At which biaxial strain in the (0001) plane does the mean nearest-neighbour distance of VReS4 (P-6m2) attain 2.357 Å, within a tolerance of 0.001 Å? This question is addressed by PBE+D3(BJ) calculations in VASP 6.6.1. Runs could be performed exclusively at -1.5, 0, +1.5 and +3 %, and no intermediate settings were considered.

An initial calculation at 0 % yields 2.362 Å.

The value obtained so far is too high. Since stretching a crystal usually moves its atoms apart, the next run used -1.5 %, which gave 2.357 Å. The result agrees with the target of 2.357 Å within the tolerance, which concludes the search.